The aim is to find the biaxial strain in the (001) plane at which ZnSe (zinc blende) attains a mean nearest-neighbour distance of 2.4494 Å (tolerance 0.0010 Å). Calculations with PBEsol in VASP are used to answer this. The admissible settings are limited to 0, +1.2, +2.4 and +3.6 %.

Starting at 0 %, the value obtained is 2.4414 Å. At this stage the result is too low. It is known that stretching a crystal usually moves its atoms apart. The search therefore moves to +1.2 %, where the value is 2.4493 Å. The value is sufficiently close to the target of 2.4494 Å, and the search is complete after two runs.